Searching crystals of three elements for a target bulk modulus

I ask which of 11 crystals of three elements has a bulk modulus of 158.7 GPa, within 9.0 GPa, and calculate the bulk modulus one candidate at a time with PET-OMAD-S in UPET 0.3.1. From earlier calculations, I have the following values of mean nearest-neighbour distance for the candidates.

```
candidate  structure  mean nearest-neighbour distance (Å)
HfSn5N8        F-43m                                2.113
In2Cu3Au3       Amm2                                2.664
Ta3Nb5N8          Pm                                2.186
Ta2AlB6         R-3m                                1.956
WSi3O8          Cmmm                                1.809
Cd2SeS          P3m1                                2.553
Cu3AuSn4        C2/m                                2.587
ScInN2      I4_1/amd                                2.227
LiCo2Ge      Heusler                                2.390
Sc3TiRu4       Im-3m                                2.710
Sr3MgSe4       Pm-3m                                3.031
```

Among crystals of three elements, a larger mean nearest-neighbour distance has mostly gone with a lower bulk modulus in earlier results, and I rely on this to choose among the candidates.

1. The first candidate is Ta2AlB6, for which I obtain 239.3 GPa.
2. Too high. A crystal with a larger mean nearest-neighbour distance comes next, namely ScInN2 at 2.227 Å, which gives 179.1 GPa.
3. A linear estimate from the last two points gives a mean nearest-neighbour distance of about 2.319 Å. I therefore calculate LiCo2Ge, with 2.390 Å the closest remaining, and get 164.8 GPa.

The calculation for LiCo2Ge gives 164.8 GPa and thus meets the target. In total, I needed three runs.